At which pressure does the volume per atom of BaO (NiAs type) reach 16.787 Å³, within 0.100 Å³? Calculations with LDA in VASP 6.6.1 answer this. The available settings are limited to 0, 4, 8, 12 and 16 GPa.

The search starts at 0 GPa, which gives 19.253 Å³. It is known that pressure lowers the volume per atom. The value so far being too high, 4 GPa was chosen next and gave 18.438 Å³. By a straight line through the two latest values, the target lies at about 12.1 GPa. At 12 GPa, the nearest setting, the result is 17.221 Å³. A linear estimate from the last two results puts the target near 14.9 GPa. The closest setting is 16 GPa, which gives 16.742 Å³. This meets the target of 16.787 Å³ within the tolerance, and the search stops after four runs.